Using the pressure to reach a given mean nearest-neighbour distance for Zn4TeSe3 (P-43m)

We look for the pressure that brings the mean nearest-neighbour distance of Zn4TeSe3 (P-43m) to 2.3965 Å, with a tolerance of 0.0040 Å, using PET-OMat-S+D3(BJ) calculations in UPET 0.3.1. The runs are restricted to 0, 2, 4 and 8 GPa, and no other settings can be used.

We start at 0 GPa, which gives 2.4855 Å. The current value is too high, and pressure usually brings the atoms closer together. This points towards 4 GPa, where the result is 2.4357 Å.

A linear estimate from the last two runs puts the target at about 7.1 GPa. The nearest setting we can use is 8 GPa, giving 2.3971 Å. This is within the tolerance, so the search stops here.